The formation energy across crystals that contain zirconium and the choice of a candidate

The task is to identify, among 9 crystals that contain zirconium, a crystal whose formation energy equals −0.5150 eV/atom within 0.0400 eV/atom. Calculations are performed with PBE+D3(BJ) in VASP for one candidate at a time. The following table lists the mean nearest-neighbour distance of each candidate, as known from earlier calculations.

| candidate | structure | mean nearest-neighbour distance (Å) |
|---|---|---|
| ZrSeS | P2_1/m | 2.59 |
| Zr2Sn2Se7S | Cm | 2.67 |
| ZrS2 | fluorite | 2.68 |
| ZrTiCl8 | P2 | 2.33 |
| ZrSn3Te2Se6 | Pm | 2.75 |
| ZrPtP2Br2 | Pm | 2.48 |
| ZrHf3Se4S4 | P3m1 | 2.58 |
| ZrS2 | P6_3mc | 2.56 |
| ZrHfBr3Cl3 | P-62m | 2.58 |

In earlier results for crystals that contain zirconium, those with a larger mean nearest-neighbour distance have mostly shown a higher formation energy too, and the selection of candidates relies on this.

The first candidate is ZrS2 (fluorite), for which the formation energy comes out as −1.4326 eV/atom.

Since the result lies below the target, we turn to a crystal with a larger mean nearest-neighbour distance, namely ZrSn3Te2Se6 at 2.75 Å. It gives −0.5006 eV/atom.

This crystal thus meets the target within the tolerance, which concludes the search after two runs.